Problem: find the share of Zn replaced by Mg for which the calculated volume per atom of ZnS (zinc blende) lies within 0.100 Å³ of 22.291 Å³. Method: PBE, in VASP 6.6.1. Only the following settings are available for runs: 0, 25, 50, 75 and 100 %.

At 100 %, the starting point, the result is 23.053 Å³. The result at the extreme setting exceeds the target, which leaves settings on a single side. Of these, 50 % is the next to run, and it returns 21.596 Å³.

The linear estimate from the last two runs is about 74 %. The nearest setting we can use is 75 %, and it yields 22.320 Å³. That is within the tolerance, and the search is complete.

It helps to see all the runs together. The table gives them in the order in which they were done.

\begin{tabular}{lr}
\hline
share replaced (\%) & volume per atom (Å³) \\
\hline
100 & 23.053 \\
50 & 21.596 \\
75 & 22.320 \\
\hline
\end{tabular}